For TeSe5 (P1), the strain along [001] under uniaxial stress is sought at which the band gap equals 0.387 eV, within 0.008 eV. Calculations with revPBE+D3(BJ), carried out in PySCF 2.15.1, provide the answer. Before these calculations, the structures were relaxed with a different method, PBEsol. Calculations can be performed only at the following settings: -3, -2, -1 and 0 %.

At 0 %, the starting point, the result is 0.293 eV. The first run used a setting at one end of the available range, and its result was too low. Only settings on one side therefore remain, and the next run uses -2 %, which gives 0.389 eV. The deviation from the target is within the tolerance, and the search ends here. An interpolation between the runs places the exact value of 0.387 eV at approximately -1.96 %.